# Lattice parameter a of Zn4TeSe3 (Cm) as a function of share of Zn replaced by Mg

Which share of Zn replaced by Mg gives Zn4TeSe3 (Cm) a lattice parameter a of 4.173 Å, within 0.010 Å? Runs with LDA in VASP 6.6.1 settle it. Runs are possible only at the following settings: 0, 37.5, 62.5, 75 and 100 %.

At 75 % the result is 4.204 Å. Too high. One point gives no direction, so the next run is at 100 %, with 4.267 Å. A straight line through the two latest runs points to about 63 %. The run at 62.5 %, closest to it, gives 4.173 Å. The result lies within the tolerance, so no further run is needed.